I look among 15 crystals that contain titanium for one with a formation energy of -0.8758 eV/atom within 0.1000 eV/atom, calculating each candidate in turn with PBEsol in the unnamed plane-wave code. The table gives the mean nearest-neighbour distance of each candidate, taken from earlier calculations.

<table>
<tr><th>candidate</th><th>structure</th><th>mean nearest-neighbour distance (Å)</th></tr>
<tr><td>Ti3MoN4</td><td>Cmmm</td><td>2.09</td></tr>
<tr><td>TiAu</td><td>P4/nmm</td><td>2.70</td></tr>
<tr><td>TiGa2Ag</td><td>I-4m2</td><td>2.72</td></tr>
<tr><td>TiS2</td><td>Pca2_1</td><td>2.35</td></tr>
<tr><td>Ti2VWSi4</td><td>Pmm2</td><td>2.56</td></tr>
<tr><td>TiAl2Pt</td><td>Pmc2_1</td><td>2.66</td></tr>
<tr><td>Ba2TiNbO6</td><td>P4/mmm</td><td>2.17</td></tr>
<tr><td>Zr2HfTiO8</td><td>P2/m</td><td>2.03</td></tr>
<tr><td>TiCrSb2</td><td>P-3m1</td><td>2.71</td></tr>
<tr><td>TiTlCuN2</td><td>P-4m2</td><td>2.17</td></tr>
<tr><td>TiNb</td><td>CsCl type</td><td>2.79</td></tr>
<tr><td>Ti2PdSi2</td><td>P4/mbm</td><td>2.44</td></tr>
<tr><td>TiTaV2Ge2</td><td>P4mm</td><td>2.56</td></tr>
<tr><td>Ti2VSi2</td><td>P4/mbm</td><td>2.44</td></tr>
<tr><td>ZrTi2N3</td><td>P-3m1</td><td>2.14</td></tr>
</table>

My choice was guided by earlier results for crystals that contain titanium. In these, a larger mean nearest-neighbour distance mostly comes with a higher formation energy.

I start with Ti2VWSi4, whose formation energy comes out at -0.4246 eV/atom. The result is too high. I move to a smaller mean nearest-neighbour distance and try Ti2PdSi2 (2.44 Å), which gives -0.8699 eV/atom. Ti2PdSi2 gives -0.8699 eV/atom and so meets the target of -0.8758 eV/atom, after two runs in all.